## Finding the biaxial strain in the (001) plane that gives AlIn7N8 (Pm) a chosen mean nearest-neighbour distance

The goal is the biaxial strain in the (001) plane at which AlIn7N8 (Pm) has a mean nearest-neighbour distance of 2.102 Å, to within 0.001 Å. Each run uses PBE in VASP. Only -1, -0.5, 0, +0.5 and +1 % are open to calculation.

The first setting tried is -1 %. It yields 2.098 Å. The result is too low, and stretching a crystal usually moves its atoms apart. So 0 % is the next setting. It yields 2.107 Å. Assuming a straight line through the last two runs, the target falls at about -0.56 %. The nearest setting, -0.5 %, gives 2.102 Å. The target is 2.102 Å, and this result lies within the tolerance. We stop here.